### Picking a crystal from the films with (11-20) faces by its surface energy

I am searching 12 films with (11-20) faces for a surface energy of 1.79 J/m², within 0.10 J/m², calculating one candidate at a time with PBE in Quantum ESPRESSO.

From earlier calculations I already have the mean nearest-neighbour distance of each candidate:

```
candidate,crystal structure,film,mean nearest-neighbour distance (Å)
Al2Ga3As3P2(11-20),R3m,4.0 Å,2.37
CuRh(11-20),WC type,8.0 Å,2.53
HfNbC2(11-20),P-6m2,9.6 Å,2.19
TiTaAlC(11-20),R3m,6.1 Å,2.26
Na3Li3Bi2(11-20),P-6m2,10.4 Å,2.95
CoRh(11-20),WC type,5.3 Å,2.47
Pd2TeSe(11-20),P-6m2,4.1 Å,2.55
TiBeB(11-20),P-6m2,8.2 Å,2.01
Ti3NbAl2C2(11-20),P3m1,6.1 Å,2.22
LaBiS3(11-20),P3m1,4.6 Å,2.69
CdGeN2(11-20),R3m,6.7 Å,1.91
ScZnInO4(11-20),R3m,6.9 Å,1.99
```

From what I have seen before for films with (11-20) faces, the surface energy tends to fall as the mean nearest-neighbour distance rises. I pick candidates on that basis.

First run: Na3Li3Bi2(11-20), with a surface energy of 0.28 J/m². The result is below the target, so I picked CuRh(11-20), with a smaller mean nearest-neighbour distance of 2.53 Å. Result: 1.83 J/m². This is within tolerance, so the search ends here after two runs.